For Al3Ga3P4N2 (Cm), the in-plane stress should reach 3.54 GPa, give or take 0.30 GPa. The setting varied is the biaxial strain in the (010) plane, and each run uses LDA in VASP 6.6.1. Runs are available only at the following settings: -1.6, -0.8, +0.8 and +1.6 %.

At +0.8 %, the starting point, the result is 1.77 GPa. The value so far is too low. Since more stretching needs more tensile stress, the next setting to try is +1.6 %, and it gives 3.54 GPa. That is within the tolerance, so the search ends here.